Target: a surface energy of 1.082 J/m², with a tolerance of 0.040 J/m², from a pool of 16 films with (110) faces. We calculate candidates one by one with rigid-ion Morse in LAMMPS. For each candidate, the mean nearest-neighbour distance is already known from earlier calculations, as listed here.

\begin{tabular}{lrrr}
\hline
candidate & crystal structure & film & mean nearest-neighbour distance (Å) \\
\hline
BaO(110) & rock salt & 9.8 Å & 2.71 \\
MgZn4O5(110) & I4/mmm & 6.4 Å & 2.08 \\
BaSrO2(110) & P4/mmm & 8.2 Å & 2.61 \\
TiSnO4(110) & I4\_1md & 7.1 Å & 1.90 \\
GeSnO4(110) & I4\_1md & 4.6 Å & 1.81 \\
SnSiO4(110) & I4\_1/amd & 9.3 Å & 1.69 \\
GeO2(110) & rutile & 15.7 Å & 1.85 \\
ZrTiO4(110) & C2/m & 10.9 Å & 1.93 \\
MnO(110) & rock salt & 7.9 Å & 2.16 \\
Mg4ZnO5(110) & I4/m & 18.9 Å & 2.07 \\
Ca2Ge3O8(110) & C2/m & 5.1 Å & 1.81 \\
Sc2Si2O7(110) & C2/m & 15.4 Å & 1.69 \\
CaO(110) & rock salt & 13.7 Å & 2.36 \\
SrO(110) & rock salt & 7.2 Å & 2.51 \\
Zn2GeO4(110) & I-42d & 5.0 Å & 1.76 \\
Mg3ZnO4(110) & P4/mmm & 8.5 Å & 2.10 \\
\hline
\end{tabular}

We can use what is known for films with (110) faces. In earlier results, those with a larger mean nearest-neighbour distance mostly had a lower surface energy, so that is how we pick.

The first candidate is BaO(110), and its surface energy comes out as 0.997 J/m².

The result falls short, so we pick SrO(110), whose mean nearest-neighbour distance is smaller at 2.51 Å. We get 1.087 J/m².

The search stops with this crystal, since it is the one we were looking for.